The aim here is to find the biaxial strain in the (0001) plane at which Ta7Fe6 (R-3m) has a maximum atomic spin moment of 1.15 μB, within 0.01 μB, using PBEsol calculations in VASP 6.6.1. Only the settings -0.8, 0, +0.8 and +1.6 % are available for runs in this workflow.

The search begins with a run at 0 %. The result is 1.19 μB. The value is above the target. With only one point, the direction is not yet known, so the next run is at +0.8 %, giving 1.15 μB. The result is close enough to 1.15 μB, and the search stops here after two runs.